**The linear thermal expansion coefficient at 300 K of crystals of space group I4/mmm: looking for a match**

Calculations with PBEsol in VASP are used to identify which of 12 crystals of space group I4/mmm reaches a linear thermal expansion coefficient at 300 K of 16.3 ×10⁻⁶/K, within 0.3 ×10⁻⁶/K. The candidates are treated one at a time. For each candidate, the Debye temperature is already known from previous calculations:

```
candidate  elastic Debye temperature (K)
CaRu2As2                          369.72
VNi3                              541.19
NbNi3                             476.27
LaRh2Si2                          426.70
Ti4Al3Cu                          493.82
NbPd3                             392.12
TaAl3                             520.90
LaRu2As2                          332.54
CaPd2As2                          260.95
BaRh2P2                           341.66
TaNi3                             421.44
BaO2                              344.71
```

Among crystals of space group I4/mmm, previous calculations indicate that a higher Debye temperature usually goes with a smaller linear thermal expansion coefficient at 300 K. This trend informs which candidate to examine next.

The search starts with BaRh2P2, which gives 10.9 ×10⁻⁶/K.

Since the value is too low, the next candidate should have a lower Debye temperature. CaPd2As2, with 260.95 K, gives 16.4 ×10⁻⁶/K.

That matches the target of 16.3 ×10⁻⁶/K, so this crystal is the one being looked for.